Problem: at which strain along [11-20] under uniaxial stress does the volume per atom of AlGa2InS6 (R3) reach 18.848 Å³, to within 0.010 Å³? We answer this with SevenNet-l3i5+D3(BJ) calculations in SevenNet. Keep in mind that calculations are available only at -1.5, 0, +1.5 and +3 %, so the answer has to be one of these settings.

At 0 %, the first calculation yields 18.919 Å³.

So far the result is too high. Recall that stretching a crystal usually gives it more volume. Following that, we try -1.5 % next and obtain 18.851 Å³. The result lies within the tolerance, and we are done.